The task is to find, among 13 crystals that contain silicon, one whose formation energy equals -2.0733 eV/atom within 0.1000 eV/atom. Calculations with SevenNet-l3i5 in SevenNet are done one candidate at a time.

Earlier calculations give the mean nearest-neighbour distance for every candidate. The following table lists them.

| candidate | structure | mean nearest-neighbour distance (Å) |
|---|---|---|
| HfTiSi3Ge | C2 | 2.629 |
| ZrAgSiAs | P4/nmm | 2.742 |
| Fe2SiP | Pmc2_1 | 2.270 |
| SiSn3 | I-42d | 2.856 |
| MgZn2SiO5 | P4/nmm | 1.820 |
| HfSi2GeO8 | I-4m2 | 1.708 |
| CoPtSi | half-Heusler | 2.392 |
| ZrSi7C8 | R3m | 1.914 |
| VSiGe | F222 | 2.525 |
| TiSiO4 | I4_1md | 1.803 |
| ZrHfSiGeO8 | I-4m2 | 1.776 |
| CoSi | P2_13 | 2.320 |
| SiGe | C2/m | 2.401 |

Earlier results for crystals that contain silicon show a pattern. Those with a larger mean nearest-neighbour distance mostly have a higher formation energy. This guides the choice of candidates.

The starting candidate is SiSn3. The value obtained is 0.1884 eV/atom. Too high. We move to a smaller mean nearest-neighbour distance and select ZrSi7C8, with 1.914 Å. There the value is -0.1595 eV/atom. The result lies above the target. We therefore turn to a crystal with a smaller mean nearest-neighbour distance: HfSi2GeO8, at 1.708 Å. Its value is -2.4790 eV/atom. A straight line through the last two results puts the target at a mean nearest-neighbour distance of about 1.744 Å. Of the remaining candidates, ZrHfSiGeO8 comes nearest, at 1.776 Å. It gives -2.8369 eV/atom. This result for ZrHfSiGeO8 runs against the rule of thumb. Other factors besides the mean nearest-neighbour distance play a part. The search proceeds. To bring the value up to the target, we chose a crystal with a larger mean nearest-neighbour distance, namely MgZn2SiO5 at 1.820 Å. The result is -2.1023 eV/atom. The result matches the target of -2.0733 eV/atom. This crystal is the one sought.